Target for AlGaPN (Pmm2): a mean nearest-neighbour distance of 2.0729 Å, within 0.0008 Å. I vary the strain along [100] under uniaxial stress and calculate each setting with PET-OMAD-S in UPET 0.3.1. I can only run the calculations at -1.5, -0.75, 0, +0.75 and +1.5 %.

Starting point: 0 %, giving 2.0630 Å. The value so far is too low. Since stretching a crystal usually moves its atoms apart, I moved to +0.75 %, which gives 2.0678 Å. A straight line through the last two runs reaches the target at about +1.55 %. The nearest available setting is +1.5 %, which gives 2.0724 Å. This is close enough to 2.0729 Å, and the search ends.